### Finding the strain along [010] under uniaxial stress that gives Ba2SrTi3O9 (Pmm2) the wanted volume per atom

So here's the problem: for Ba2SrTi3O9 (Pmm2), what strain along [010] under uniaxial stress gives a volume per atom of 13.116 Å³, to within 0.004 Å³? We'll work it out with MACE-MPA-0 calculations in MACE. Runs exist for -1, 0, +1 and +2 %. Those are the only settings we can pick from.

Our first setting is 0 %, and it gives 13.046 Å³.

The value so far is too low. We know that stretching a crystal usually gives it more volume, so the next setting should lie on the side that corrects this. That points to +1 %, which gives 13.075 Å³.

A straight line through the last two results hits the target at roughly +2.4 %. The nearest setting to that is +2 %, which gives 13.114 Å³.

So the answer is +2 %, where the result is 13.114 Å³. It took three runs to get there.